## Choosing one of the crystals of three elements by its basal-plane lattice thermal conductivity at 300 K

The question here was which of the 9 crystals of three elements reaches a basal-plane lattice thermal conductivity at 300 K of 8.08 W/(m K) to within 2.00 W/(m K). I used PET-OMat-S in UPET and calculated the candidates one after the other.

The following table shows the Debye temperature of the candidates, as known from earlier calculations.

| candidate | structure | elastic Debye temperature (K) |
|---|---|---|
| Al6SbP5 | P3m1 | 451 |
| Al3As2P | I-4m2 | 423 |
| LiIrS2 | P-3m1 | 314 |
| AlBP2 | R3m | 677 |
| Ba2PI | R-3m | 165 |
| NaIrS2 | P-3m1 | 305 |
| CaClF | P4/nmm | 361 |
| MgSiO3 | R-3 | 898 |
| ScAlN2 | P-4m2 | 624 |

For crystals of three elements, earlier results suggest that the basal-plane lattice thermal conductivity at 300 K is mostly higher when the Debye temperature is higher. I used this rule to pick candidates. The first candidate I calculated was AlBP2, and its basal-plane lattice thermal conductivity at 300 K came out as 56.41 W/(m K). To bring the result down, I went to NaIrS2, which has a lower Debye temperature (305 K). Its result was 20.16 W/(m K). A straight line through the last two results puts the target at a Debye temperature of about 181 K. Of the candidates left, Ba2PI (165 K) comes nearest, and it gave 1.49 W/(m K). In the end, the search gave no crystal in the range I needed. My results and the search rule placed the wanted Debye temperature between 165 K and 305 K, and none of the candidates still open to me has a value there. The nearest result I obtained belongs to Ba2PI, with 1.49 W/(m K).